The question for AlN (wurtzite) is at which thickness of a film with (10-10) faces its minimum direct gap reaches 2.676 eV, within 0.010 eV. We answer it with PBEsol calculations in GPAW 26.7.0. Runs exist for 8.1, 10.8, 13.5 and 16.2 Å and for no other settings, so the question has to be answered on this grid.

The first run, at 16.2 Å, gives 2.912 eV.

Since the first run, made at the end of the range, gave a value that was too high, every setting that could lower it lies on the same side. We take 13.5 Å next and find 2.866 eV.

We continue in the same direction to 10.8 Å, since the last step did not go far enough, and obtain 2.785 eV.

The last step went the right way but not far enough, so the next run is at 8.1 Å, further on. It gives 2.673 eV.

This agrees with the target within the tolerance, which concludes the search.